The transverse speed of sound of crystals of four elements: looking for a target value

Out of 11 crystals of four elements, I looked for one with a transverse speed of sound of 2.5 km/s, within 0.1 km/s. Each candidate was calculated in turn using PET-OMat-S in UPET 0.3.1.

The following table shows the mean nearest-neighbour distance of each candidate, which was obtained in earlier calculations.

| candidate | mean nearest-neighbour distance (Å) |
|---|---|
| CuAuPtRu (Pmm2) | 2.682 |
| ZrHfGe2O8 (P422) | 1.874 |
| BaHfBiSb (R3m) | 3.111 |
| Ti4AlCoN2 (P-6m2) | 2.239 |
| Ni3Pt5Si3Ge (Pm) | 2.372 |
| Ti2VMn4W (R-3m) | 2.527 |
| Hf2CrWN2 (P4mm) | 2.169 |
| Ta4V6SiPb (P-3m1) | 2.618 |
| Fe2CoNi2Pd3 (Amm2) | 2.590 |
| Hf2TiNbO8 (Pmmm) | 2.043 |
| Ti4Ni4Si3Ge (Pm) | 2.408 |

Previous results indicate that, for crystals of four elements, those with a larger mean nearest-neighbour distance tend to have a lower transverse speed of sound. I used this to select the candidates.

The first candidate is Ti4Ni4Si3Ge, and its transverse speed of sound comes out as 3.7 km/s. The value is above the target, so the next candidate has a larger mean nearest-neighbour distance. This is CuAuPtRu (2.682 Å), which gives 1.9 km/s. A linear estimate based on the last two results suggests a mean nearest-neighbour distance of about 2.591 Å. Of the remaining crystals, Fe2CoNi2Pd3 (2.590 Å) lies nearest to this, and its result is 2.8 km/s. The last two results give a linear estimate of about 2.621 Å for the mean nearest-neighbour distance. Among those left, Ta4V6SiPb comes nearest at 2.618 Å, and its result is 2.5 km/s. This is close enough to 2.5 km/s to meet the tolerance, so this crystal is the one that was wanted.